The question is at which share of Pb replaced by Sr the formation energy of PbO (Pbcm) comes to -1.665 eV/atom, within 0.090 eV/atom. It was answered by calculations with r2SCAN+rVV10 using the unnamed code. Calculations can be performed only at the following settings: 0, 25, 50, 75 and 100 %.

At 100 %, the first calculation yielded -3.047 eV/atom. Since the first run, at the outermost setting, gave too low a value, only one direction was left open. Accordingly, 75 % was examined next, and -2.595 eV/atom was obtained.

By a linear estimate, the target is reached at about 24 %. The run at the nearest setting, 25 %, yielded -1.695 eV/atom. As this falls within the tolerance, no further settings were examined.